The aim is to find the pressure at which SrFePbBiO6 (F-43m) has a lattice parameter a of 7.990 Å within 0.010 Å, using PBEsol calculations in VASP 6.6.1. Runs are available only at 0, 3, 6 and 9 GPa.

The first run, at 0 GPa, gives 8.128 Å. Because pressure usually shortens the lattice parameters, a value that is too high calls for a move toward 3 GPa. That run gives 8.067 Å.

A linear estimate from the last two runs puts the target near 6.8 GPa. The closest setting available is 6 GPa, and it yields 8.014 Å. The last step went the right way but not far enough, so the next run is at 9 GPa. It gives 7.964 Å. No setting meets the target. The neighbours 6 GPa and 9 GPa bracket 7.990 Å without either falling within the tolerance. 6 GPa comes closest, at 8.014 Å, and linear interpolation places the target near 7.4 GPa.